Matching the maximum atomic spin moment of Mn2BiCl (P-6m2) to a goal through the pressure

At what pressure does the maximum atomic spin moment of Mn2BiCl (P-6m2) come to 3.93 μB, within 0.02 μB? Calculations with revPBE in GPAW 26.7.0 answer this. The structures used here come from an earlier relaxation with PBE. The available settings are limited to 0, 1.5, 3 and 6 GPa.

The first calculation is done at 0 GPa. It comes out at 4.02 μB. The value from the first run, made at one end of the range of settings, is too high. The remaining candidates all lie on one side of it. Taking 1.5 GPa next, we get 3.97 μB. Drawing a straight line through the last two results, we expect the target near 2.7 GPa. We take the closest available setting, 3 GPa, and get 3.92 μB. That does it: 3 GPa gives 3.92 μB, close enough to the target of 3.93 μB. In all, we made three runs.

All the runs from this section are collected in the following table, in the order in which they were done.

```
pressure (GPa)  max. spin moment of an atom (μB)
0                                           4.02
1.5                                         3.97
3                                           3.92
```